For GaInAs2 (R3m), runs with PBEsol in GPAW search for the share of In replaced by Al that brings the density to 5.178 g/cm³, within 0.050 g/cm³. At settings other than 0, 33.3, 66.7 and 100 %, no runs can be done.

Starting at 100 % yields 4.450 g/cm³.

With the first run at a limit of the range and its value too low, the remaining choices all lie on one side. The run at 33.3 % yields 5.148 g/cm³.

The target of 5.178 g/cm³ is met within the tolerance, and the search is complete after two runs.